We run UPET with PET-OMAD-S at several values of the share of S replaced by Te until the Debye temperature of CaS (rock salt) lies within 10.0 K of 339.6 K. The setup permits runs at 0, 25, 50 and 100 %. No intermediate or further settings enter the calculation.

The first run, at 50 %, gives 316.5 K. Too low. A single run gives no direction, so we add a run at 100 %, which yields 251.5 K. Drawing a straight line through the last two results, we expect the target at about 32 %. The run at 25 %, the nearest setting, yields 371.2 K. Between the adjacent settings 25 % and 50 % the result passes the target of 339.6 K, but neither value is close enough. The best available is 50 %, which gives 316.5 K. A linear estimate puts the target at about 39 %.